For Si2GeC (P-6m2), the volume per atom depends on the pressure. Using rev-vdW-DF2 in Quantum ESPRESSO, we search for the pressure that gives 14.4 Å³, within 0.2 Å³. Consider only 0, 2, 4 and 8 GPa, since runs at any other setting are not possible here.

The run at 0 GPa returns 21.1 Å³. The current result is too high. It is known that pressure lowers the volume per atom. The search therefore moves to 4 GPa, which gives 14.9 Å³.

Right direction, too small a step. At 8 GPa the calculation gives 14.4 Å³. This lies within the tolerance, and the search ends.